We seek, among 11 crystals of four elements, a crystal whose volume per atom equals 18.9 Å³ to within 0.3 Å³. Each candidate is computed in turn with r2SCAN in the unnamed plane-wave code.

The table below lists the known mean atomic mass of every candidate.

\begin{tabular}{lrr}
\hline
candidate & structure & mean atomic mass (u) \\
\hline
Ti4Al2CN & P-3m1 & 33.9 \\
ScNb2VB4 & Amm2 & 40.6 \\
MgZnH3F & Amm2 & 18.6 \\
Ta4InTe4Se4 & F-43m & 128.1 \\
LuYIn2O6 & Imm2 & 59.0 \\
Hf2SiGeSe2 & P-4m2 & 102.6 \\
Sr2ZrNbO6 & I4/m & 45.5 \\
GaIn2BN4 & Pm & 45.8 \\
LaYAl2O6 & P4/mmm & 37.8 \\
Al3Ga2InN6 & P31m & 34.9 \\
Cd3Ni2Pt2Sn3 & Pm & 120.1 \\
\hline
\end{tabular}

For crystals of four elements, earlier results show that a higher mean atomic mass mostly goes with a larger volume per atom. This trend guides the choice of the next candidate.

For Ti4Al2CN, the first candidate, the calculated volume per atom is 13.5 Å³. Since the value is too low, LuYIn2O6 is tried next, having a higher mean atomic mass of 59.0 u. It yields 13.2 Å³. This departure for LuYIn2O6 shows that mean atomic mass does not fully determine the outcome. We continue with the remaining candidates. Next is Hf2SiGeSe2, whose mean atomic mass of 102.6 u is higher. Its result is 18.5 Å³. A higher mean atomic mass is needed, and Cd3Ni2Pt2Sn3 (120.1 u) is calculated next, returning 18.9 Å³. Matching the target of 18.9 Å³, this crystal is the one sought, found after four runs.